This search covers 10 sheets that contain gallium. The goal is an ionisation energy of 9.298 eV within 0.050 eV, and candidates are calculated one after another using PBE0@PBE in GPAW 26.7.0. The structures used here were first relaxed with PBE+D3(BJ). The tabulated values were then calculated on those fixed structures. For each candidate we already have the band gap from previous calculations, as listed here:

```
candidate                     form  band gap (eV)
AlGaCl6               single layer           6.11
GaSe                  single layer           3.54
GaS                   single layer           4.02
Ga5In3Se8             single layer           3.19
GaSBr                     2 layers           2.99
GaTe       turned 180°, Te over Ga           1.97
GaTeCl                    3 layers           3.63
Ga4TeSe2S                 2 layers           2.75
Ga2SeS                single layer           3.83
Ga3TeSe2              single layer           3.19
```

For sheets that contain gallium, previous results indicate that the ionisation energy mostly rises with the band gap: a larger band gap tends to mean a higher ionisation energy. The choice of candidate follows this trend.

The calculation for GaTeCl, our first candidate, returns 7.317 eV. Since the value is too low, the next choice is AlGaCl6, whose band gap of 6.11 eV is larger. It yields 9.278 eV. This crystal falls within the tolerance of the target, so the search ends with it.